**A target formation energy among crystals that contain tantalum**

One at a time, 11 crystals that contain tantalum are calculated with PBEsol in VASP until one has a formation energy of -1.2170 eV/atom, within 0.0500 eV/atom. The table lists the mean nearest-neighbour distance for each candidate, taken from earlier calculations.

```
candidate,structure,mean nearest-neighbour distance (Å)
Ta2W3Mo,Cmm2,2.724
HfTa3N4,C2/m,2.221
Ti2TaPd3Si3,Amm2,2.489
Li2ScTa,Pmm2,2.746
Ta4Si7Ge,Imm2,2.666
TiTaNbN3,Amm2,2.180
Ti3Ta2CN4,Cm,2.145
Ta6AsP5,P-62m,2.514
Ta3NbN4,Imm2,2.191
HfTi2TaSi8,Pm,2.509
ZrTaNb4N6,C2/m,2.179
```

For crystals that contain tantalum, earlier results link a larger mean nearest-neighbour distance with a higher formation energy in most cases. That trend steers the choice of candidate.

HfTi2TaSi8 is calculated first and gives -0.5877 eV/atom. Above the target, so the search moves to a smaller mean nearest-neighbour distance. HfTa3N4, with 2.221 Å, gives -1.2393 eV/atom. This is the crystal in question, and the search ends.